At which biaxial strain in the (100) plane does the maximum zone-centre phonon frequency without LO shift of SnO2 (rutile) reach 763 cm⁻¹, within 1 cm⁻¹? I ran HSE06 calculations in the unnamed plane-wave code to find out. The settings we could run are -0.75, 0, +0.75 and +1.5 %. Nothing in between was computed.

The first calculation, at 0 %, gives 776 cm⁻¹. The value is above the target, but one run says nothing about the slope. A second run at +0.75 % gives 770 cm⁻¹. Drawing a straight line through the last two results puts the target near +1.62 %. I ran the nearest setting, +1.5 %, and got 763 cm⁻¹. This one is inside the tolerance, and the search ends with three runs.